### Finding the strain along [0001] under uniaxial stress that gives PbTiO3 (R3m) a chosen mean nearest-neighbour distance

The aim here is to find the strain along [0001] under uniaxial stress at which the mean nearest-neighbour distance of PbTiO3 (R3m) reaches 1.999 Å, to within 0.001 Å. This was done with calculations using PBEsol in VASP 6.6.1. For this part of the report, the only settings that could be modelled were -2, -1, 0, +1 and +2 %.

Starting at 0 % gives a value of 1.996 Å. As the value is too low and the right direction is not yet known, the next run was at +2 %. It gives 1.989 Å. The last two runs, joined by a straight line, point to about -0.9 %. At -1 %, the closest setting to that, the value is 1.999 Å. The result is within the tolerance of the target, so the search finished after three runs.

The following table brings together all of the runs, listed in the order they were completed.

```
strain (%)  mean nearest-neighbour distance (Å)
0                                         1.996
2                                         1.989
-1                                        1.999
```